Selecting from single layers by effective hole mass

Which of 10 single layers has an effective hole mass of 0.35 mₑ, within 0.04 mₑ? The effective hole mass is calculated with PBE+D3(BJ) in VASP 6.6.1, one candidate at a time. Earlier calculations give the following band gap for the candidates.

| candidate | band gap (eV) |
|---|---|
| ScSb3Te4Se2 | 0.827 |
| Al2TeSe | 1.555 |
| BaIBr | 4.446 |
| Sb6Te6Se2S | 0.866 |
| Si3As2O9 | 5.303 |
| GeSn3Se8 | 0.419 |
| PtSnSe3S | 0.763 |
| GeP | 1.648 |
| SbI3 | 2.183 |
| Sn5SeS9 | 1.150 |

Earlier results for single layers show that those with a larger band gap mostly have a larger effective hole mass. This guides the choice here. Calculated first, Sn5SeS9 has an effective hole mass of 0.44 mₑ. That is too high, so a crystal with a smaller band gap is next: Sb6Te6Se2S, at 0.866 eV. It gives 0.31 mₑ. This is the crystal that was sought, and the search ends.